## Solution: choosing among crystals that contain oxygen by band gap

We look among 14 crystals that contain oxygen for one with a band gap of 0.95 eV, within 0.10 eV. Each candidate is calculated separately with PBEsol+DMFT in w2dynamics 1.1.5 on the bands of Quantum ESPRESSO 7.5. Each crystal structure was first relaxed with HSE06, and the calculations started from these geometries. DMFT describes the paramagnet at 600 K.

The following table gives the known mean atomic mass of each candidate.

```
candidate          mean atomic mass (u)
Ba2LaRuO6 (R-3)                      61
CaNiO2 (Cmcm)                        33
ZrNiO3 (R-3)                         40
Au2MoO4 (spinel)                     79
NaFeBi2O6 (R3)                       59
ZrCoO3 (R-3)                         40
Mg4VO5 (I4/m)                        23
MgMnW2O8 (P2)                        48
TiGeP2O (Cc)                         40
TiGeN2O (Cc)                         33
MnWO4 (P2/c)                         50
LiNbO3 (R3c)                         30
Y2NiO4 (I4/mmm)                      43
Ba2TlRuO6 (Fm-3m)                    68
```

Among crystals that contain oxygen, a higher mean atomic mass has so far mostly gone with a smaller band gap. This guides the choice of the next candidate.

The first candidate is Ba2LaRuO6, and its band gap comes out as 1.16 eV.

That is too high, so the next candidate has a higher mean atomic mass: Ba2TlRuO6, with 68 u. It gives 1.34 eV.

The result for Ba2TlRuO6 moved away from the target, against the rule of thumb. So the mean atomic mass is not all that counts, and we continue the search. To bring the value down, we take Au2MoO4, which has a higher mean atomic mass (79 u). This gives 0.96 eV.

This is within the tolerance: Au2MoO4, with 0.96 eV, is the crystal we were looking for.